Finding the strain along [1-100] under uniaxial stress that gives HfWC2 (R-3m) a set uniaxial stress

At which strain along [1-100] under uniaxial stress would the uniaxial stress of HfWC2 (R-3m) come to -9.8 GPa, within 1.0 GPa? We answered this with PBE runs in VASP. The search was limited to the settings for which runs were possible, namely -2, -1, +1 and +2 %.

Starting at -1 %, we obtained -4.9 GPa. The value was too high. Since more stretching needs more tensile stress, the next run used -2 %, which gave -9.9 GPa. It was within the tolerance, so the search stopped there. Interpolated between the runs, -9.8 GPa itself corresponded to about -1.98 %.